I wanted to find, among 8 crystals that contain titanium, one with a density of 8.453 g/cm³ give or take 0.100 g/cm³. Each candidate was calculated in turn with r2SCAN in the unnamed plane-wave code. The mean atomic mass is already known for every candidate, as listed below.

```
candidate          mean atomic mass (u)
Ti4CN3 (I4/mmm)                      31
TiGa2 (I4/mmm)                       62
Ti3Cu2W (P4/mmm)                     76
TiSiGeSnO8 (Imm2)                    33
TiNi (P2_1/m)                        53
ZrTiPb2O6 (I4/m)                     65
KLaTi2O6 (Pmm2)                      37
Ti2CdSi (P4/mmm)                     59
```

Among crystals that contain titanium, a higher mean atomic mass has mostly gone with a higher density in earlier results. I relied on that when picking candidates.

For TiNi, my first candidate, the density is 6.547 g/cm³. To bring the value up, Ti3Cu2W is chosen for its higher mean atomic mass (76 u). Result: 8.442 g/cm³. This is the one, and the search ends here.